Screening films with (100) faces for a target work function

This search looks among 14 films with (100) faces for one whose work function is 4.54 eV within 0.10 eV, calculating candidates one by one with vdW-DF-C09 in SIESTA 5.4.2. The candidates and their mean nearest-neighbour distances, known from earlier calculations, are listed below.

```
candidate,crystal structure,film,mean nearest-neighbour distance (Å)
La3ZnAl2Ga3(100),–,"13 Å, Zn at the surface",2.83
Ni2Pt(100),Immm,4.0 Å,2.44
GaSb(100),–,"14 Å, Sb at the surface",2.83
V5S2O8(100),–,"11 Å, S at the surface",1.90
ZrMoTe8(100),P422,6.5 Å,2.86
V5Se2O8(100),–,"11 Å, Se at the surface",1.92
Ga5Bi2Sb3(100),–,"14 Å, Bi at the surface",2.85
La3Al2Ga3Sn(100),–,"13 Å, Sn at the surface",2.86
VO2(100),–,"11 Å, O at the surface",1.85
LaAlGa(100),–,"13 Å, Al at the surface",2.84
BaNi2P2(100),I4/mmm,4.0 Å,2.34
La3Al2Ga3In(100),–,"13 Å, In at the surface",2.86
Ni2Cu5(100),C2/m,8.2 Å,2.45
RuO2(100),rutile,4.5 Å,1.90
```

Earlier results for films with (100) faces show that those with a larger mean nearest-neighbour distance mostly have a smaller work function, and this guided the choice of candidates. The first candidate is La3ZnAl2Ga3(100), whose work function comes out as 2.81 eV. This is too low, so a crystal with a smaller mean nearest-neighbour distance comes next: V5Se2O8(100), whose mean nearest-neighbour distance is 1.92 Å. It gives 5.19 eV. With the result too high, the search moves to Ni2Pt(100), whose mean nearest-neighbour distance of 2.44 Å is larger, and obtains 4.56 eV. Since this result lies within the tolerance, the crystal is the one sought, and no further candidates were needed.